Using the unnamed code with r2SCAN, we calculate the minimum direct gap of one candidate at a time until one of the 16 crystals of four elements comes within 0.1 eV of 1.3 eV. From earlier calculations we already know the mean nearest-neighbour distance of every candidate. These values are collected in the following table.

| candidate | mean nearest-neighbour distance (Å) |
|---|---|
| SrZrAg2S4 (Cmm2) | 2.588 |
| ScGeSe2I (I-4m2) | 2.693 |
| LaY2AlO6 (P3m1) | 2.181 |
| La2LuAl3O9 (P-3m1) | 2.020 |
| RbNbWO6 (Imma) | 2.052 |
| SrCaHf2O6 (I-42m) | 2.163 |
| Ba2LaTaO6 (Fm-3m) | 2.245 |
| Cs2AlCuBr6 (Fm-3m) | 2.805 |
| Cu2AgPSe4 (I-42m) | 2.348 |
| Ba4CaZr5O15 (Cmmm) | 2.255 |
| NbGaPb2O6 (Amm2) | 2.030 |
| AlInCu2O4 (C2/m) | 1.888 |
| CaAlAsO (P6_3mc) | 2.076 |
| KLaSn2O6 (P4/mmm) | 2.183 |
| Ga2In3As3P2 (R3m) | 2.497 |
| Al4CdAs4Te (R3m) | 2.499 |

The search is guided by a trend seen in earlier results for crystals of four elements, where a larger mean nearest-neighbour distance mostly goes with a smaller minimum direct gap. For AlInCu2O4, our first candidate, the calculation gives 1.5 eV. Too high. We therefore choose La2LuAl3O9, with a larger mean nearest-neighbour distance of 2.020 Å, and obtain 4.1 eV. With La2LuAl3O9, the result moved away from the target although the mean nearest-neighbour distance pointed the other way. We take this into account and go on. To bring the result down, we pick a crystal with a larger mean nearest-neighbour distance, namely Al4CdAs4Te at 2.499 Å. The calculation gives 1.3 eV. This crystal meets the target of 1.3 eV within the tolerance, so it is the one we were looking for. The search took three runs.